Finding a crystal with a given band gap among crystals of space group Cm that contain arsenic

The search covers 11 crystals of space group Cm that contain arsenic, with the goal of a band gap of 0.433 eV within 0.060 eV. One candidate at a time is calculated with PW91, run in VASP. Before these calculations, all structures were relaxed with PBE.

The mean atomic mass is already known for each candidate and is listed in the following table.

| candidate | mean atomic mass (u) |
|---|---|
| TaNb3As2P2 | 84 |
| GaAlAs2 | 62 |
| AlInAsP | 62 |
| AlGaSbAs | 73 |
| Al2Ga2SbAs3 | 67 |
| In2AsP | 84 |
| AlIn5As3P3 | 77 |
| Al2AsP | 40 |
| Ga3AlAs4 | 67 |
| Al2Ga2Sb3As | 79 |
| Y2TaAsO8 | 47 |

In earlier results for crystals of space group Cm that contain arsenic, candidates with a higher mean atomic mass have mostly had a smaller band gap. This is used here to narrow the choice.

The search starts with AlIn5As3P3. Its calculated band gap is 0.265 eV.

The value is below the target. The next candidate therefore has a lower mean atomic mass: AlGaSbAs, at 73 u, gives 0.385 eV.

Its result matches the target of 0.433 eV within the tolerance, so the search stops after two runs with this crystal.